# Tuning the volume per atom of LaPd2As2 (I4/mmm) by share of As replaced by P

To find the share of As replaced by P that brings the volume per atom of LaPd2As2 (I4/mmm) to 19.6 Å³ (within 0.1 Å³), a series of r2SCAN calculations was run in VASP 6.6.1. Runs are available only at 0, 25, 50, 75 and 100 %.

First, at 50 %: 18.6 Å³. The result falls short of the target, and a single run cannot tell which way to move. At 0 %, the second run gives 19.6 Å³. Since this is within tolerance, the search ends after two runs.